Finding the pressure at which Ni3PdSiGe (Pmma) reaches a target change in volume per atom

To find the pressure that brings the change in volume per atom of Ni3PdSiGe (Pmma) to -1.736 % (tolerance 0.100 %), we ran a series of PET-OMat-S calculations in UPET. Only the settings 1.5, 3, 4.5 and 6 GPa are accessible in the present set of runs.

At 1.5 GPa, the initial calculation yields -0.859 %.
4.5 GPa was tried next, because the first run, made at the end of the range of settings, gave a value that was too high and left candidates on one side only. It gave -2.462 %.
The linear estimate from the last two runs is about 3.1 GPa. Choosing the nearest setting, 3 GPa, gives -1.679 %.
Since this result is within the tolerance, no further runs were needed. In total, the search took three runs.